## Finding the biaxial strain in the (100) plane that gives Co2PtIr (I-4m2) a chosen strain normal to the plane

Which biaxial strain in the (100) plane gives Co2PtIr (I-4m2) a strain normal to the plane of -1.126 %? A result within 0.200 % counts as a hit. Runs are made with SevenNet-0 in SevenNet. The runs are limited to -1, -0.5, +0.5 and +1 %.

The first run is at -0.5 %. It gives 0.839 %.
So far the result is too high. Since a crystal that is stretched in a plane usually gets thinner across it, we move to +1 %. The result is -1.653 %.
By a straight line through the last two points, the target lies at about +0.68 %. We run at +0.5 %, the nearest setting. This gives -0.836 %.
The search ends without a match. The results for +0.5 % and +1 % lie on either side of -1.126 %. Both miss the tolerance. We report +0.5 %, with -0.836 %, as the closest. Between the two results, a straight line reaches -1.126 % at about +0.68 %.

Every run from this section appears in the following table. The rows follow the order of the runs.

| strain (%) | normal strain (%) |
|---|---|
| -0.5 | 0.839 |
| 1 | -1.653 |
| 0.5 | -0.836 |